One candidate at a time, PBEsol calculations in the unnamed plane-wave code are used to find which of 15 crystals that contain lithium reaches a minimum direct gap of 2.475 eV, to within 0.100 eV. From earlier calculations, the formation energy is available for every candidate. These values are tabulated below.

<table>
<tr><th>candidate</th><th>structure</th><th>formation energy (eV/atom)</th></tr>
<tr><td>LiCuHBr</td><td>P3m1</td><td>−0.366</td></tr>
<tr><td>NaLiAl2Se4</td><td>C222_1</td><td>−0.990</td></tr>
<tr><td>LiCuO</td><td>I4/mmm</td><td>−1.202</td></tr>
<tr><td>LiNbO3</td><td>R3c</td><td>−2.630</td></tr>
<tr><td>LiAgB2O4</td><td>I-4</td><td>−1.877</td></tr>
<tr><td>LiGa2CuTe4</td><td>I-42m</td><td>−0.387</td></tr>
<tr><td>LiAlCo4Se8</td><td>F-43m</td><td>−0.492</td></tr>
<tr><td>Li2HfWO6</td><td>P4/m</td><td>−2.513</td></tr>
<tr><td>LiPTeO6</td><td>Imma</td><td>−1.535</td></tr>
<tr><td>Li2MgSiSe3S</td><td>Cm</td><td>−1.006</td></tr>
<tr><td>LiGaS2</td><td>I-42d</td><td>−1.052</td></tr>
<tr><td>LiBiTeO6</td><td>Imma</td><td>−1.047</td></tr>
<tr><td>LiTaCu2Te4</td><td>P-42m</td><td>−0.340</td></tr>
<tr><td>Li2Cu2TeO6</td><td>C2/m</td><td>−1.207</td></tr>
<tr><td>LiAgB2S4</td><td>I-4</td><td>−0.579</td></tr>
</table>

Among crystals that contain lithium, earlier results indicate that a higher formation energy mostly goes with a smaller minimum direct gap. The choice of candidates was guided by this.

1. LiGaS2 is calculated first: 2.995 eV.
2. To bring the value down, LiAlCo4Se8 is calculated (formation energy −0.492 eV/atom, higher): 0.381 eV.
3. The target corresponds, by a straight line through the two latest results, to a formation energy of about −0.941 eV/atom. NaLiAl2Se4 is closest at −0.990 eV/atom. It gives 2.519 eV.

This crystal is the one sought, and the search ends here.